Finding the pressure that gives ReO3 (ReO3 type) a target Fermi velocity

For ReO3 (ReO3 type), we search for the pressure that gives a Fermi velocity of 9.154 ×10⁵ m/s within 0.030 ×10⁵ m/s, using PBE in FLEUR. The crystal structures come from an earlier relaxation with PBEsol. A run is possible at 0, 5, 10, 15 and 20 GPa, and at no setting in between or beyond.

The first run, at 10 GPa, gives 9.087 ×10⁵ m/s. The value lies below the target. A single run cannot tell the direction, so we try 5 GPa next and obtain 8.922 ×10⁵ m/s. Since the result moves away from the target, the next run goes to 15 GPa, on the other side. It gives 9.242 ×10⁵ m/s. The search ends without a match. The target of 9.154 ×10⁵ m/s lies between the results for the neighbouring settings 10 GPa and 15 GPa, yet both miss the tolerance. Of the two, 10 GPa comes closest with 9.087 ×10⁵ m/s. Linear interpolation puts the target at roughly 12.2 GPa.